Goal: find the biaxial strain in the (010) plane that brings the density of Al2Ga2SbAs2P (Aem2) to 4.634 g/cm³, give or take 0.010 g/cm³. Method: r2SCAN, code: VASP. Calculations can be done at -4.5, -3, -1.5 and 0 %, and at no other setting.

A first calculation at 0 % yields 4.357 g/cm³. The current result is too low. It helps to recall that stretching a crystal usually lowers its density. Following that, we moved to -3 %, with a result of 4.543 g/cm³.

From the last two runs, a straight line predicts the target at roughly -4.5 %. The nearest setting on offer is -4.5 %. It yields 4.634 g/cm³. This is close enough. The answer is -4.5 %, with 4.634 g/cm³.